Our question concerns ZnCdSi2As4 (I-4): which biaxial strain in the (100) plane yields a density of 4.81 g/cm³ within 0.01 g/cm³? We proceed by running PBE0 calculations in the unnamed plane-wave code. Since calculations could be done at -1, 0, +1 and +2 % only, the question must be answered among these values.

Starting at 0 %, we find 4.86 g/cm³. With the value too high, the relevant fact is that stretching a crystal usually lowers its density. Accordingly the next run uses +2 %, giving 4.76 g/cm³. Fitting a straight line to the last two runs puts the target at about +1.0 %. We take +1 %, as close as we can get, and find 4.81 g/cm³. This is within the tolerance, so the search ends here.